This experiment determines, with PBEsol in VASP, the pressure at which Si2N2O (Cmc2_1) has a minimum optical phonon frequency within 1.0 cm⁻¹ of 203.4 cm⁻¹. The protocol allows calculations at 0, 1.5, 3 and 6 GPa and at no intermediate or further settings.

The first run is made at 0 GPa and gives 175.5 cm⁻¹. Since the result at the extreme setting was already too low, the search continues on the one remaining side with 1.5 GPa, which gives 184.9 cm⁻¹.

A straight line through the last two runs reaches the target at about 4.5 GPa. The nearest available setting is 3 GPa, which gives 189.3 cm⁻¹. Not far enough yet. The next setting, 6 GPa, lies further in the same direction and returns 203.1 cm⁻¹. This is within the tolerance, and the search ends.